**Which of the crystals that contain cadmium comes closest to a target density**

The question is which of 13 crystals that contain cadmium has a density of 2.43 g/cm³, within 0.20 g/cm³. The density is calculated with PET-MAD-S 1.6 in UPET 0.3.1, one candidate at a time. Each candidate's mean atomic mass is already available and listed here.

```
candidate,structure,mean atomic mass (u)
Ca4Li2CdHg,R-3m,60.9
Mg2Cd,antifluorite,53.7
Sr3CdSiGe4,Cm,77.1
CdHg2SnSe4,Pmmm,118.5
CdSiAs2,I-42d,72.6
Cd8Te3Se3S2,Pm,98.9
MgCd3Se4,Amm2,84.7
Cd3PbSeS3,P3m1,89.9
Mg10Al3Cd,Cm,31.2
Ba2CdGe2O7,P-42_1m,53.7
CdPb2Se3,P-3m1,127.3
CdS,zinc blende,72.2
Cd2Hg5S7,R3m,103.7
```

To pick the next candidate, it helps that earlier results for crystals that contain cadmium show the density mostly rising with the mean atomic mass: a higher mean atomic mass tends to mean a higher density.

A first run on Cd2Hg5S7 yields 6.64 g/cm³. Too high. Moving to a lower mean atomic mass, the next candidate is Mg10Al3Cd at 31.2 u, giving 2.42 g/cm³. It falls within the tolerance, so the crystal has been found.